Which of the crystals that contain manganese has the wanted Young's modulus

The candidates are 12 crystals that contain manganese. The goal is a Young's modulus of 141 GPa, within 9 GPa. We calculate the Young's modulus of one candidate after another, with PET-OMat-S in UPET.

Earlier calculations provide the mean nearest-neighbour distance. The table shows it for each candidate.

```
candidate           mean nearest-neighbour distance (Å)
MnFeP2 (Pmn2_1)                                    2.25
KLiMnS2 (I-4m2)                                    2.65
MnCo3 (P4/mmm)                                     2.45
MnCo2CuGe2 (P-3m1)                                 2.43
MnSnO4 (Cmmm)                                      1.96
Mn3FeNiPd3 (Imm2)                                  2.62
Hf2VMn4W (R-3m)                                    2.62
MnFeB (P4/mbm)                                     2.13
ZrMnInAu (P4mm)                                    2.90
Mn6GaSn (P-6m2)                                    2.54
MnCo2Ni4Pd (Pmm2)                                  2.51
Mn2Fe3Co7 (Fmmm)                                   2.44
```

For crystals that contain manganese, those with a larger mean nearest-neighbour distance mostly have a lower Young's modulus. This guides the choice. First candidate: MnSnO4. Result: 199 GPa. The result is above the target. We pick a crystal with a larger mean nearest-neighbour distance. This is MnFeB, at 2.13 Å. It gives 311 GPa. The rule of thumb did not hold for MnFeB. Its result moved away from the target. The mean nearest-neighbour distance is not all that counts. The search goes on. Being too high, the result points towards a larger mean nearest-neighbour distance, so Mn3FeNiPd3 is tried next. Its mean nearest-neighbour distance is 2.62 Å, and it yields 139 GPa. This is the crystal we were looking for.